In search of the right biaxial strain in the (001) plane: the in-plane stress of V3WO8 (Cmmm)

Calculations with PBEsol, performed in VASP 6.6.1, are used to locate the biaxial strain in the (001) plane at which V3WO8 (Cmmm) has an in-plane stress of -8.505 GPa, within 0.800 GPa. Calculations are available only at the following settings: -2, -1, +1 and +2 %.

An initial run is made at +2 %, and it gives 8.028 GPa. It is well established that more stretching needs more tensile stress. As the current result was too high, the setting +1 % was the sensible next choice, and it returned 4.141 GPa.

Drawing a straight line through the last two points places the target near -2.3 %. The run is made at -2 %, the nearest possible setting, and returns -8.406 GPa. With this result inside the tolerance, the search is complete after three runs.